We look among 10 crystals of space group Immm for a formation energy of -0.803 eV/atom within 0.070 eV/atom, calculating one candidate after another with PBE in GPAW 26.7.0. The table gives the known mean atomic mass for every candidate.

| candidate | mean atomic mass (u) |
|---|---|
| Hf3Ru2N5 | 80.76 |
| HgPb2Te3 | 166.30 |
| AgAuBi2 | 180.70 |
| HgPb2Se3 | 141.98 |
| HgPb2S3 | 118.53 |
| HfSi3O8 | 32.56 |
| SiGeSn2O8 | 38.84 |
| ZrHf3Se8 | 104.87 |
| ScSbTe3 | 109.90 |
| SnSiO4 | 35.13 |

In earlier results for crystals of space group Immm, mean atomic masses and formation energies mostly rise together, a higher mean atomic mass going with a higher formation energy. This guides the choice.

The first run, for HfSi3O8, gives -2.599 eV/atom. The result is too low. HgPb2Se3, with the higher mean atomic mass of 141.98 u, follows and gives -0.383 eV/atom. Linear estimate from the last two results: mean atomic mass about 121.24 u. Closest remaining: HgPb2S3 at 118.53 u, result -0.357 eV/atom. HgPb2S3 contradicts the rule of thumb, moving away from the target. The mean atomic mass is not all that counts, and the search goes on. To come down, the search turns to a lower mean atomic mass: Hf3Ru2N5 (mean atomic mass 80.76 u) yields -0.851 eV/atom. So this crystal is the one sought.